Calculations with r2SCAN, run in VASP 6.6.1, are used to find the biaxial strain in the (0001) plane that brings the band gap of AlGaIn2P4 (R3m) to 1.370 eV, allowing 0.010 eV either way. Only certain settings are open to the calculations here, namely -1.6, -0.8, 0, +0.8 and +1.6 %.

At 0 %, the starting point, the result is 1.253 eV.

That is too low, and a single run does not show which way to go, so a second is made at +0.8 %. It gives 1.191 eV.

The linear estimate from the two latest runs is about -1.51 %. Running at -1.6 %, the nearest possible setting, gives 1.364 eV.

This falls within the tolerance of the target, and the search ends after three runs.